The question addressed here is at which biaxial strain in the (001) plane the band gap of InAlSb2 (I-42d) reaches 0.18 eV, within 0.02 eV. It is answered by PBE+D4 calculations in CP2K. Only the settings 0, +1, +2 and +3 % are accessible to the calculations.

A first calculation at 0 % gives 0.58 eV.
The search began at an extreme of the available settings. The value obtained there was too high, which leaves only settings on one side. Of these, +1 % is taken next and gives 0.45 eV.
A linear estimate from the last two runs gives about +3.1 %. Since +3 % is the nearest available setting, it is used next, yielding 0.19 eV.
The result is within the tolerance, so the search is complete after three runs.

The runs described above are listed below in the order in which they were performed.

| strain (%) | band gap (eV) |
|---|---|
| 0 | 0.58 |
| 1 | 0.45 |
| 3 | 0.19 |